The question: which of 10 crystals that contain copper has a Debye temperature of 274.2 K, within 5.0 K? The Debye temperature is calculated with EAM in LAMMPS, one candidate at a time. The mean atomic mass is available for all candidates:

\begin{tabular}{lrr}
\hline
candidate & structure & mean atomic mass (u) \\
\hline
Cu3AgPt & Cm & 99 \\
CoCu2Ag2 & R3m & 80 \\
CoNiCu2 & Pmmm & 61 \\
Al2Cu2Ag & R3m & 58 \\
CoNi2Cu & P2/m & 60 \\
Co2CuAg & Cm & 72 \\
CoCu2Ag & P3m1 & 73 \\
CoCu4 & I4/m & 63 \\
Cu6Pt & R-3m & 82 \\
CoNiCu2 & Cmmm & 61 \\
\hline
\end{tabular}

Among crystals that contain copper, a higher mean atomic mass mostly goes with a lower Debye temperature. Earlier results show this. It guides which candidate to try next.

We start with Co2CuAg. The result is 296.2 K.

Above the target, so we move to a higher mean atomic mass. CoCu2Ag2 (80 u) yields 274.4 K.

This crystal is the one sought. The search took two runs.